Calculations with vdW-DF-C09, run in SIESTA, can tell us at which share of Zn replaced by Cu the volume per atom of ZnO (rock salt) comes to 9.306 Å³, within a tolerance of 0.020 Å³. Only the following settings can be computed: 0, 25, 50, 75 and 100 %.

We begin at 0 %, which gives 9.598 Å³.

The first run already used a setting at one end of the available range, and its result came out too high. That leaves only settings on one side to try, so the next run uses 25 %. It gives 9.489 Å³.

Drawing a straight line through the two most recent results points to about 67 %. We take the closest setting, 75 %, and get 9.300 Å³.

The target of 9.306 Å³ has now been reached closely enough, and the search finishes after three runs.